Which of these 10 crystals that contain cobalt has a mean nearest-neighbour distance of 1.91 Å, give or take 0.02 Å? One candidate at a time, PBE calculations in GPAW answer that.

For all candidates, the mean atomic mass is known beforehand:

```
candidate,structure,mean atomic mass (u)
Zr3Co2WSi3,Amm2,73
FeCoPd2,I-4m2,82
MnCoAs2,Pmn2_1,66
Ti2CoNiO6,R3,31
AlCo,R-3m,43
CoNiPd2,Cmmm,83
CoIrRu,Imm2,117
SrCoSeO2,P4/mmm,52
LaYCo6Sn4,P6/mmm,88
CoRu,C2/m,80
```

Earlier results for crystals that contain cobalt show that those with a higher mean atomic mass mostly have a larger mean nearest-neighbour distance, which helps guide the choice.

I began with AlCo and got a mean nearest-neighbour distance of 2.50 Å.

With the last result too high, Ti2CoNiO6 follows (mean atomic mass 31 u, which is lower), and it gives 1.92 Å.

With that, the search is over, since this crystal meets the target within tolerance.